# Matching a wanted band gap within crystals that contain nitrogen

The aim is to find, among 11 crystals that contain nitrogen, a crystal with a band gap of 1.94 eV, accepted within 0.10 eV. Each candidate is calculated separately with PBE+D3(BJ), using GPAW. The calculations start from structures that were relaxed earlier with PBEsol.

For all candidates, the mean atomic mass is available before the search begins. The values are as follows.

| candidate | structure | mean atomic mass (u) |
|---|---|---|
| Mg2SiGeN4 | P2_1 | 25.67 |
| Ca2NCl | P-3m1 | 32.40 |
| Si5GeN8 | Pm | 23.22 |
| GaIn4Sb3N2 | Imm2 | 92.23 |
| MgSnN2 | R3m | 42.76 |
| Si2GeN4 | Cc | 26.40 |
| NaNO3 | R-3c | 17.00 |
| ZnGeN2 | Pna2_1 | 41.51 |
| ZnSnN2 | Pna2_1 | 53.03 |
| AlGa2N3 | Cm | 34.74 |
| ZnSiN2 | Pna2_1 | 30.37 |

For crystals that contain nitrogen, earlier results indicate that the band gap is mostly smaller where the mean atomic mass is higher. The search uses this to decide which candidate to try.

1. The search begins with NaNO3, which gives 3.07 eV.
2. Because the value is too high, the search turns to Ca2NCl, which has a higher mean atomic mass (32.40 u). The calculation gives 2.17 eV.
3. The last two results, joined by a straight line, meet the target at a mean atomic mass of about 36.34 u. Of the remaining crystals, AlGa2N3 (34.74 u) is closest. It gives 2.69 eV.
4. The calculation for AlGa2N3 did not follow the rule of thumb and moved away from the target. This means the mean atomic mass does not account for everything, and further candidates are tried. To bring the value down, the next candidate should have a higher mean atomic mass. The choice is ZnGeN2, at 41.51 u, which gives 1.91 eV.

This crystal is the one that was looked for, so the search ends here.